We want to find the share of S replaced by Te at which Cd2SeS (R3m) attains a mean nearest-neighbour distance of 2.5574 Å, to within 0.0060 Å. This is done with a series of calculations using PBEsol in VASP 6.6.1. The calculations, however, can only be carried out at 0, 25, 50, 75 and 100 %, and at no other settings.

A first calculation at 50 % returns 2.6079 Å. Because the value exceeds the target and one point alone does not reveal the trend, we add a run at 75 %, which yields 2.6400 Å.

A straight line through the last two runs reaches the target at about 11 %. The nearest available setting is 0 %, and there the result is 2.5533 Å. With this result inside the tolerance, the search stops, having taken three runs in total.